At which thickness of a film with (001) faces does the surface energy of Ca2Sn (Pnma) reach 0.957 J/m², to within 0.002 J/m²? Calculations with PBE in ABINIT are used to find out. Calculations can be run only at the following settings: 4.8, 9.6, 14.4 and 19.2 Å.

The first run, at 14.4 Å, gives 0.952 J/m².
The value is too low. A single run cannot tell us in which direction to move, so we try 4.8 Å next, which gives 0.787 J/m².
The last step led away from the target, so we change direction and run at 19.2 Å. The result is 0.957 J/m².
The result falls within the tolerance, so no further runs are needed. In all, three runs were made.

The following table summarises each run in turn, in the order in which the calculations were done.

| thickness (Å) | surface energy (J/m²) |
|---|---|
| 14.4 | 0.952 |
| 4.8 | 0.787 |
| 19.2 | 0.957 |